The question here is which of 8 crystals of the CdI2 type has a Fermi velocity of 5.216 ×10⁵ m/s, to within 0.100 ×10⁵ m/s. I calculated the Fermi velocity of the candidates one after another with optB88-vdW, using VASP. All calculations start from structures that I relaxed previously with PBE+D3(BJ). The mean atomic mass of each candidate is already known and is listed in the table below.

| candidate | mean atomic mass (u) |
|---|---|
| CoO2 | 30.3 |
| PdS2 | 56.8 |
| IrS2 | 85.4 |
| TiCl2 | 39.6 |
| ZrTe2 | 115.5 |
| NbS2 | 52.3 |
| TaSe2 | 113.0 |
| VSe2 | 69.6 |

Earlier results for crystals of the CdI2 type show that those with a higher mean atomic mass mostly have a higher Fermi velocity. I used this trend to guide the choice of candidates.

I began with VSe2 and found a Fermi velocity of 2.982 ×10⁵ m/s. With the result too low, I selected ZrTe2, which has a higher mean atomic mass of 115.5 u. It yielded 5.259 ×10⁵ m/s. The crystal thus meets the criterion, and the search was complete after two runs.